PBEsol calculations in the unnamed code locate the thickness of a film with (0001) faces that gives SiO2 (P3_221) a mean nearest-neighbour distance of 1.593 Å, within 0.001 Å. The available runs cover 5.4, 9.1, 12.7 and 16.3 Å and no settings in between.

A first calculation at 12.7 Å returns 1.600 Å. The value exceeds the target. A single run gives no direction, so we try 9.1 Å next and get 1.592 Å. That meets the target of 1.593 Å within the tolerance, and the search stops.